Finding the share of La replaced by Y that gives LaCl3 (P6_3/m) a chosen density

At what share of La replaced by Y does the density of LaCl3 (P6_3/m) come to 3.646 g/cm³, within 0.040 g/cm³? I answered this with PBE calculations in VASP 6.6.1. Only a fixed set of settings was available for the calculations, namely 0, 25, 50, 75 and 100 %, so the answer has to be one of these.

A first run was made at 0 %, and the result is 3.732 g/cm³.

The first run used the setting at one end of the available range, and the value it gave was too high. This meant that only the settings on one side of it were left to try, so the next run used 50 %, which gave 3.526 g/cm³.

The last two runs, joined by a straight line, point to about 21 %. At 25 %, the closest setting to that, the value is 3.640 g/cm³.

Since this is within the tolerance, the search stopped at this point, having taken three runs.

For reference, every run is summarised in the following table in the order it was performed.

<table>
<tr><th>share replaced (%)</th><th>density (g/cm³)</th></tr>
<tr><td>0</td><td>3.732</td></tr>
<tr><td>50</td><td>3.526</td></tr>
<tr><td>25</td><td>3.640</td></tr>
</table>